I wanted to know at which pressure the density of AlIr (CsCl type) would come to 13.99 g/cm³, within 0.02 g/cm³. This was worked out with AM05 calculations in VASP. Calculations could be done only for the settings 0, 2, 4, 6 and 8 GPa, and no values between or beyond these were available.

At 0 GPa, the first calculation gave 13.67 g/cm³. At this point the value was too low. From physics, pressure raises the density. Following this, 2 GPa was run next and gave 13.77 g/cm³.

A straight line through the last two runs reached the target at about 6.4 GPa. The nearest available setting was 6 GPa, which gave 13.98 g/cm³. This met the target of 13.99 g/cm³ within the tolerance, so the search was complete.